### Search over biaxial strain in the (10-10) plane for a target volume per atom in B (R-3m)

At which biaxial strain in the (10-10) plane does the volume per atom of B (R-3m) come to 7.113 Å³, within 0.020 Å³? Calculations with PBEsol in VASP are used to answer this. The available settings were limited to -2.4, -1.6, -0.8 and 0 %.

At 0 %, the first run yields 7.159 Å³. The value so far is too high. Since stretching a crystal usually gives it more volume, the next setting is -1.6 %, which gives 6.969 Å³. The runs at -1.6 % and 0 % lie on either side of the target, so -0.8 % is chosen next. The result is 7.064 Å³. None of the settings meets the tolerance. The results for -0.8 % and 0 %, which are neighbours, lie on either side of 7.113 Å³. Closest is 0 % with 7.159 Å³, and linear interpolation between the two places the target near -0.39 %.